Crystals that contain aluminium: looking for a chosen minimum direct gap

The aim is to find, among 8 crystals that contain aluminium, one whose minimum direct gap is 4.0 eV to within 0.1 eV. Each candidate is calculated in turn with r2SCAN, using VASP 6.6.1. All calculations start from structures relaxed with PBEsol.

The following table gives the known mean atomic mass of each candidate.

| candidate | structure | mean atomic mass (u) |
|---|---|---|
| AlInO3 | R3m | 37.96 |
| AlH3 | Pnnm | 7.50 |
| YSc2Al2N5 | R-3m | 30.28 |
| Al2GaN3 | Pm | 27.62 |
| ZnAlInO4 | R3m | 38.74 |
| BaZrAl2O6 | R32 | 37.85 |
| Al3Ga4BiAs6 | I-4m2 | 72.74 |
| YScAl2N4 | Pmm2 | 30.48 |

Among crystals that contain aluminium, a higher mean atomic mass has mostly gone with a smaller minimum direct gap in earlier results. We use that to guide the choice.

Our first calculation is for AlInO3 and gives 3.1 eV. Too low a value calls for a lower mean atomic mass. The candidate Al2GaN3, with 27.62 u, is calculated next and gives 3.7 eV. That is too low, so a crystal with a lower mean atomic mass is next: AlH3, whose mean atomic mass is 7.50 u. It gives 4.0 eV. We have our answer: AlH3, with 4.0 eV. That took three runs.